Question: at which pressure does the density of ScAl3 (Cu3Au type) reach 3.394 g/cm³, within 0.030 g/cm³? We answer this with PBEsol calculations in VASP. Runs are only possible at 0, 5, 10, 15 and 20 GPa.

The search begins at 0 GPa, with a result of 3.095 g/cm³. So far the result is too low. From physics, pressure raises the density. The next setting is chosen on the side this points to. 10 GPa gives 3.388 g/cm³. That is within the tolerance of the target. The search ends here.